The question to be answered is at which biaxial strain in the (001) plane the density of BaTiO3 (Amm2) reaches 5.656 g/cm³, within 0.009 g/cm³. It is answered by calculations with PBE in VASP. It is assumed that runs are possible at 0, +0.5, +1 and +1.5 % and at no other settings.

The first run, at +1.5 %, gives 5.586 g/cm³. The next setting is fixed by the observation that stretching a crystal usually lowers its density. As the present value is too low, the run is made at +1 %. It gives 5.629 g/cm³. A straight-line estimate from the last two runs gives approximately +0.69 %. The nearest possible setting, +0.5 %, is taken, and a value of 5.672 g/cm³ results. The target 5.656 g/cm³ lies between the results for the neighbouring settings +0.5 % and +1 %, but neither result falls within the tolerance. The closest is obtained with +0.5 %, namely 5.672 g/cm³. A straight line between the two results reaches the target at about +0.69 %.

In the table that follows, the runs are reproduced in the sequence in which they were carried out.

```
strain (%),density (g/cm³)
1.5,5.586
1,5.629
0.5,5.672
```